The aim is to find, among 12 crystals that contain selenium, a crystal whose density equals 4.619 g/cm³ to within 0.090 g/cm³. Candidates are evaluated successively by PET-OMAD-S calculations with UPET.

The table below lists the previously known mean atomic mass of each candidate.

```
candidate          mean atomic mass (u)
LiMo6Se8 (R-3)                    80.96
CaAl2Se4 (I-4)                    58.56
ZrHfSe4 (I4_1/a)                  97.60
Ba4SeS3 (Pm-3m)                   90.56
InSbTe2Se (Imm2)                 114.15
Zn3CdSeS3 (P3m1)                  60.46
Zn3Pb2SeS4 (R3m)                  81.78
ReWTeSe9 (P3m1)                  100.70
In3Ag3TeSe5 (Cm)                  99.21
Zn6Se5S (Cm)                      68.27
Ge3SnSe4 (C2/m)                   81.56
Mg4Si3GeSe12 (R3)                 60.09
```

For crystals that contain selenium, prior data suggest that the mean atomic mass and the density rise together: a higher mean atomic mass mostly coincides with a higher density. This relation is used to guide the search.

The initial candidate, Ge3SnSe4, returns a density of 5.984 g/cm³. The value lies above the target. The next candidate, Zn3CdSeS3, has a lower mean atomic mass of 60.46 u and gives 4.725 g/cm³. A linear estimate places the target at a mean atomic mass of about 58.68 u. Among the candidates still available, CaAl2Se4 (58.56 u) lies nearest and returns 3.841 g/cm³. With the result too low, Mg4Si3GeSe12 is selected for its higher mean atomic mass (60.09 u). Its calculated value is 4.686 g/cm³. This identifies the crystal sought, and no further candidates need to be examined.